# Selecting a crystal by mean nearest-neighbour distance from crystals that contain nitrogen

Among 8 crystals that contain nitrogen, we look for one whose mean nearest-neighbour distance equals 2.02 Å, within 0.01 Å, calculating one candidate after another with vdW-DF3-opt1 in Quantum ESPRESSO. The mean atomic mass of each candidate is already known and appears in the table below.

| candidate | mean atomic mass (u) |
|---|---|
| GaN (NiAs type) | 42 |
| Mg2SbN3 (Cmc2_1) | 35 |
| Mg2AsN3 (Cmc2_1) | 28 |
| ZrCdN2 (P3m1) | 58 |
| Ag2AsPN4 (I-4) | 47 |
| MgZrN2 (P3m1) | 36 |
| Mg2PN3 (Cmc2_1) | 20 |
| ZnInNO (Pmc2_1) | 53 |

Among crystals that contain nitrogen, a higher mean atomic mass mostly goes with a larger mean nearest-neighbour distance, according to earlier results. The search uses this to choose among the candidates.

We start with Mg2AsN3, which gives 1.90 Å.

To bring the result up toward the target, we choose a higher mean atomic mass: MgZrN2 with 36 u, giving 2.08 Å.

From a straight line through the two latest points, the target lies at a mean atomic mass of about 33 u. Among the rest, Mg2SbN3 with 35 u is closest. It returns 2.02 Å.

This crystal is the one the search looks for, so the search ends here.